### Search among films with (111) faces that contain platinum for a given net spin moment per atom

Question: which of 10 films with (111) faces that contain platinum has a net spin moment per atom of 0.29 μB, within 0.03 μB? The net spin moment per atom is calculated with r2SCAN in the unnamed plane-wave code, one candidate at a time.

The candidates and their density of states near the Fermi level, taken from earlier calculations:

| candidate | crystal structure | film | DOS within 0.2 eV of the Fermi level (states/eV per atom) |
|---|---|---|---|
| GdZrPt6(111) | – | 9 Å, Zr at the surface | 0.83 |
| CoPt3(111) | – | 11 Å, Co at the surface | 0.79 |
| GdScPt6(111) | – | 9 Å, Sc at the surface | 0.86 |
| VPt3(111) | Cu3Au type | 9.1 Å | 1.00 |
| LaGdPt6(111) | – | 9 Å, La at the surface | 0.83 |
| Ti2Co3Pt15(111) | – | 11 Å, Ti at the surface | 0.97 |
| MnPt3(111) | Cu3Au type | 6.8 Å | 0.82 |
| GdPt3(111) | Cu3Au type | 7.1 Å | 0.79 |
| Zn2Co3Pt15(111) | – | 11 Å, Zn at the surface | 0.89 |
| Fe2Co3Pt15(111) | – | 11 Å, Fe at the surface | 0.83 |

For films with (111) faces that contain platinum, earlier results indicate that the net spin moment per atom is mostly smaller when the density of states near the Fermi level is higher. This is used to select candidates.

Ti2Co3Pt15(111) is taken first. Result: 0.48 μB. The value is above the target. The next candidate, VPt3(111), has a higher density of states near the Fermi level (1.00 states/eV per atom) and gives 0.29 μB. This is within the tolerance of the target, so this crystal is the one sought.